### Tuning the density of V4Pd5Pt3 (C2) by biaxial strain in the (001) plane

We looked for the biaxial strain in the (001) plane at which the density of V4Pd5Pt3 (C2) comes to 12.69 g/cm³, allowing a tolerance of 0.03 g/cm³. Each run used PBEsol in GPAW. Bear in mind that we can only look at 0, +1.5, +3 and +4.5 %, since those are the settings for which runs can be done here.

The first run, at 0 %, gives 13.05 g/cm³.

The value so far is too high. Since stretching a crystal usually lowers its density, the next setting to try is +1.5 %, which gives 12.87 g/cm³.

A straight line through the last two runs reaches the target at about +3.0 %. The nearest available setting is +3 %, which gives 12.70 g/cm³.

That is close enough to the target of 12.69 g/cm³, and the search ends.

The table below lists every run described above, in the order in which they were made.

\begin{tabular}{lr}
\hline
strain (\%) & density (g/cm³) \\
\hline
0 & 13.05 \\
1.5 & 12.87 \\
3 & 12.70 \\
\hline
\end{tabular}